Tuning the density of Zr3HfO8 (Pmm2) by varying the biaxial strain in the (010) plane

This section finds the biaxial strain in the (010) plane that gives Zr3HfO8 (Pmm2) a density of 6.817 g/cm³, within 0.006 g/cm³. All runs used SevenNet-l3i5 as implemented in SevenNet 0.13.0. Only 0, +0.5, +1 and +1.5 % are available as settings for the runs.

A first calculation at 0 % yields 6.900 g/cm³. The current result is too high. Because stretching a crystal usually lowers its density, the search moved to +0.5 %, which gave 6.859 g/cm³. A straight line through the last two runs points to about +1.01 %. The run at +1 %, the nearest setting, gives 6.819 g/cm³. This lies within the tolerance, which ends the search after three runs.